For CoIr2Ru (C2/m), the biaxial strain in the (001) plane is sought at which the mean nearest-neighbour distance equals 2.6280 Å within a tolerance of 0.0010 Å. The calculations use PBE in VASP 6.6.1. At settings other than -1.6, -0.8, 0, +0.8 and +1.6 %, no runs could be done.

The calculation at 0 % serves as a starting point and gives 2.6530 Å.

The current result is too high, and stretching a crystal usually moves its atoms apart. This fixes the side on which the next setting is chosen. At −0.8 % the calculation gives 2.6412 Å.

Drawing a straight line through the two most recent results gives an estimate of about −1.69 %. At the nearest available setting, −1.6 %, the value is 2.6282 Å.

This lies within the tolerance, and the search ends after three runs.